This search covers 11 crystals of four elements. It looks for a minimum direct gap of 0.648 eV, within 0.100 eV. Each run is an LDA calculation in GPAW for a single candidate. For each candidate, the volume per atom was calculated earlier. The table below collects these values.

```
candidate    structure  volume per atom (Å³)
ZnAlCuSe3           Cm                 21.02
Cs2InBiF6        Fm-3m                 20.94
LuYMgO4           I4mm                 11.18
Ba2ZnTeO6        Fm-3m                 12.89
Sr2ScTaO6       P4/mmm                 12.76
Ga3SbAsP          Imm2                 23.19
ZnBeCdTe3         P3m1                 26.81
Zn8Te2Se3S3       P3m1                 21.57
MgPbTeSe           R3m                 26.06
MgZn2SeS2         P3m1                 20.59
Ca2ZrPbO6       P4/mmm                 13.69
```

Earlier results cover crystals of four elements. Within this group, the minimum direct gap is mostly smaller when the volume per atom is larger. This trend guides the next choice. The first calculation is for Zn8Te2Se3S3. The result is 0.311 eV. The result falls short. The search moves to a smaller volume per atom. The candidate is Cs2InBiF6, at 20.94 Å³. The result is 1.425 eV. The value lies above the target. So the next candidate should have a larger volume per atom. ZnAlCuSe3 is chosen, at 21.02 Å³. Its result is 0.644 eV. This crystal is the one sought. The search ends after three runs.